Among 12 crystals that contain magnesium, we want one whose volume per atom is 20.02 Å³, within 0.70 Å³. The volume per atom is calculated for each candidate in turn, with PET-OMAD-S in UPET.

Each candidate's mean atomic mass is known beforehand and is listed here.

| candidate | structure | mean atomic mass (u) |
|---|---|---|
| MgC2 | I4/mmm | 16 |
| MgCd3TeSe3 | P3m1 | 91 |
| SrMgCu2P2 | P-3m1 | 50 |
| MgAu3 | Cu3Au type | 154 |
| BaMg2BiAs | C2/m | 94 |
| MgZnSi2Sb2As2 | C2 | 67 |
| MgHgO2 | R-3m | 64 |
| MgTe | P6_3/mmc | 76 |
| MgZn4S5 | R3m | 45 |
| MgPbS2 | Pmmn | 74 |
| MgZn2O3 | Imm2 | 34 |
| CaMg2SbN | P4/mmm | 45 |

Among crystals that contain magnesium, those with a higher mean atomic mass mostly have a larger volume per atom as well, judging by earlier results. That shapes which candidate we try.

1. We start with BaMg2BiAs. Its volume per atom is 29.80 Å³.
2. Since the value is too high, we try MgZn4S5, which has a lower mean atomic mass of 45 u. Result: 19.86 Å³.

This crystal fits the requirement, which wraps up the search after two runs.